# Search over biaxial strain in the (001) plane for a target volume per atom of Ta3WMo4N4 (P4mm)

Which biaxial strain in the (001) plane gives Ta3WMo4N4 (P4mm) a volume per atom of 12.137 Å³, to within 0.020 Å³? This is determined by calculations with PET-MAD-S 1.6 in UPET 0.3.1. Calculations are limited to -1.5, -0.75, 0, +0.75 and +1.5 %.

A first calculation at 0 % yields 12.274 Å³.

The current value is too high. Since stretching a crystal usually gives it more volume, the next run uses -1.5 %, which gives 12.024 Å³.

A linear estimate from the last two runs puts the target near -0.82 %. The next run is at -0.75 %, the closest setting available, and gives 12.148 Å³.

That meets the target of 12.137 Å³. Search complete.